InCuO2 (R-3m): finding the right share of In replaced by Sc for a target volume per atom

Here's the question. At what share of In replaced by Sc does the volume per atom of InCuO2 (R-3m) reach 13.115 Å³, within 0.060 Å³? We answer it with optPBE-vdW calculations in VASP. We can't pick any setting we like. We can run at 0, 33.3, 66.7 and 100 %, and only there.

The first run is at 0 %, and it gives 14.351 Å³. Too high at the extreme setting. So we can drop that end and look only the other way. 33.3 % is next. The result is 13.996 Å³. Good direction. Not enough, though. We push on to 100 % and get 13.152 Å³. Close enough to 13.115 Å³. We can stop.